At which biaxial strain in the (001) plane does the strain normal to the plane of Au2PbP2 (Cmcm) equal 0.9 %, within 0.1 %? Calculations with vdW-DF-cx in SIESTA 5.4.2 settle it. Only -1.5, -0.75, +0.75 and +1.5 % can be used. Other settings are not available for runs.

A first calculation at +0.75 % gives −0.4 %. So far the result is too low. Since a crystal that is stretched in a plane usually gets thinner across it, the search moves to −0.75 %. That run gives 0.4 %. A straight line through the last two runs reaches the target at about −1.69 %. The nearest available setting is −1.5 %. It gives 0.9 %. This is within the tolerance. The search ends.